At what share of In replaced by Y does the mean nearest-neighbour distance of AlInO3 (R32) come to 2.0162 Å, within 0.0040 Å? Calculations with MACE-MPA-0 in MACE will settle this. It is worth stating the constraint explicitly: the only settings available for runs are 0, 25, 50, 75 and 100 %.

We begin at 100 % and obtain 2.0271 Å. With the first run at one end of the range and its value too high, there is only one direction left to search. 50 % comes next and yields 1.9982 Å.

Treating the last two runs as lying on a straight line, the target falls at about 81 %. At 75 %, the nearest available setting, we find 2.0061 Å. Between the neighbouring settings 75 % and 100 % the result passes the target of 2.0162 Å, yet neither run falls within the tolerance. The best we have is 75 %, which gives 2.0061 Å. If we interpolate linearly, the target corresponds to about 87 %.